## Determination of the share of As replaced by P at which AlInBiAs (R3m) attains a specified mean nearest-neighbour distance

At which share of As replaced by P does the mean nearest-neighbour distance of AlInBiAs (R3m) come to 2.52 Å, to within 0.01 Å? This is answered here by PET-OMat-S+D3(BJ) calculations using UPET. The available settings are restricted to 0, 33.3, 66.7 and 100 %.

The first run, at 33.3 %, gives 2.54 Å.

The value is above the target, and the direction of change is not yet known, so 100 % is tried next. It gives 2.50 Å.

The last two runs, joined by a straight line, put the target at roughly 67 %. The run is made at 66.7 %, the nearest available setting, and gives 2.52 Å.

Agreement with the target within the tolerance is reached, and the search is closed, three runs having been made.

A complete record of the runs, arranged in the order of execution, is given in the table below.

| share replaced (%) | mean nearest-neighbour distance (Å) |
|---|---|
| 33.3 | 2.54 |
| 100 | 2.50 |
| 66.7 | 2.52 |